Using PBE+D3(BJ) in the unnamed code, we seek the biaxial strain in the (100) plane for which the minimum direct gap of W2Mo2Se7S (Cm) comes to 1.138 eV, allowing a tolerance of 0.009 eV. Because the runs could be performed only at -1.5, -0.75, 0, +0.75 and +1.5 %, the search for the wanted value is restricted to these settings.

The search opens with a run at 0 %, which gives 1.226 eV. This is too high, and a single run does not show which way to go, so a second run is made at +0.75 %. It gives 1.273 eV. A straight line through the last two runs reaches the target at about -1.40 %. The nearest available setting is -1.5 %, which gives 1.137 eV. This meets the target of 1.138 eV within the tolerance, and the search stops.